This search asks which thickness of a film with (0001) faces gives MgSnO3 (R-3) an ionisation energy of 5.611 eV, with a tolerance of 0.030 eV. The answer comes from a series of calculations with PBE in Quantum ESPRESSO. Only 4.8, 9.5, 14.3 and 19 Å are available as settings for the runs, and any answer must be chosen from among them.

A first run at 19 Å gives us 6.119 eV. Since the first run sat at the edge of the available settings and its value was too high, all remaining candidates lie on one side. Of these, 14.3 Å comes next, and it gives 6.101 eV. The value moved toward the target without reaching it, so we take a further step to 9.5 Å. The result is 6.097 eV. That step helped, though not enough. Going further, to 4.8 Å, we get 5.604 eV. This is close enough to 5.611 eV to count as a match, so no further runs are needed. In total we made four runs.

It helps to see the runs side by side, so the table that follows collects them in the order we ran them.

| thickness (Å) | ionisation energy (eV) |
|---|---|
| 19 | 6.119 |
| 14.3 | 6.101 |
| 9.5 | 6.097 |
| 4.8 | 5.604 |